**Minimum direct gap of Ti3GeO8 (Pm) as a function of strain along [010] under uniaxial stress**

The task is to determine the strain along [010] under uniaxial stress at which the minimum direct gap of Ti3GeO8 (Pm) reaches 3.09 eV, within 0.02 eV. This is addressed by calculations with LDA in SIESTA 5.4.2. Structural relaxation was carried out in advance with PBEsol, not with the method used for the values reported here. Calculations are available only at the following settings: -2, -1, 0, +1 and +2 %.

At 0 %, the initial run gives 2.99 eV. Since the result falls short of the target and the direction is not yet known, a further run is made at +1 %, giving 2.87 eV.

From a straight line through the previous two points, the target should be reached at roughly −0.8 %. The next run, at −1 %, gives 3.08 eV. This satisfies the tolerance, and the search is concluded.